Which of 11 crystals that contain silicon has a formation energy of −0.63 eV/atom, within 0.04 eV/atom? To find out, we calculate the formation energy with WC in GPAW 26.7.0, one candidate at a time.

The table below gives the mean atomic mass, which is known for all candidates:

| candidate | mean atomic mass (u) |
|---|---|
| Rb2PtSi2 (P-3m1) | 84.4 |
| CrSi2 (P6_422) | 36.1 |
| TiNiSi (half-Heusler) | 44.9 |
| TaWSi2Ge2 (Cmmm) | 94.4 |
| Si3As4 (P-43m) | 54.8 |
| SiSn (wurtzite) | 73.4 |
| ZrSi5N8 (F-43m) | 24.6 |
| HfSi5N8 (F-43m) | 30.8 |
| TiSi5N8 (F-43m) | 21.5 |
| Fe4Co2SiGe (P-4m2) | 55.2 |
| Fe6SiSn2 (P-62m) | 66.7 |

The choice is guided by a pattern seen earlier in crystals that contain silicon. Those whose mean atomic mass is higher mostly have a higher formation energy.

1. The first candidate is TiSi5N8, with a formation energy of −1.06 eV/atom.
2. Since the value falls short, we look for a higher mean atomic mass and choose TiNiSi, with 44.9 u. Its result is −0.81 eV/atom.
3. The last two results, joined by a straight line, reach the target at a mean atomic mass of about 61.7 u. Among the remaining crystals, Fe6SiSn2 is nearest with 66.7 u, giving 0.00 eV/atom.
4. On a straight line through the last two results, the target falls at a mean atomic mass of about 49.7 u. So we try Si3As4, the closest one left at 54.8 u, and get −0.01 eV/atom.

The trail ends here without a match. The pattern in the data points to a mean atomic mass somewhere between 44.9 u and 54.8 u, but no candidate that is still untested lies in that range. Of the crystals we did try, TiNiSi came nearest, with −0.81 eV/atom.